**Which of the crystals of space group Fmm2 has the wanted density of states near the Fermi level**

Among 11 crystals of space group Fmm2, we look for a density of states near the Fermi level of 0.71 states/eV per atom, within 0.02 states/eV per atom. Calculations with r2SCAN+SOC in the unnamed code test the candidates one after another. From earlier calculations, we already have the volume per atom for each candidate:

| candidate | volume per atom (Å³) |
|---|---|
| Zr3MoSi2 | 17.8 |
| V3MoSi2 | 13.5 |
| Zr3WSi2 | 17.8 |
| ZrTa2MoSi2 | 16.3 |
| V3WSi2 | 13.5 |
| HfTa3Si2 | 16.5 |
| ZrHfTa2Si2 | 17.2 |
| Ti3MoSi2 | 15.0 |
| ZnCu2PbSe2S2 | 22.2 |
| Ta3MoSi2 | 15.6 |
| Ta3NbSi2 | 16.1 |

We can use a trend here. Earlier results for crystals of space group Fmm2 show that the density of states near the Fermi level is mostly lower where the volume per atom is larger. This points to the next candidate.

1. Candidate one is V3MoSi2. Its calculated density of states near the Fermi level is 0.97 states/eV per atom.
2. Too high. We move to a larger volume per atom and pick HfTa3Si2 (16.5 Å³). The result is 0.53 states/eV per atom.
3. The linear estimate is a volume per atom of about 15.3 Å³. Nearest among the rest is Ta3MoSi2, with 15.6 Å³. Its result is 0.70 states/eV per atom.

Close enough. This is the crystal with a result near 0.71 states/eV per atom, and no more candidates are needed.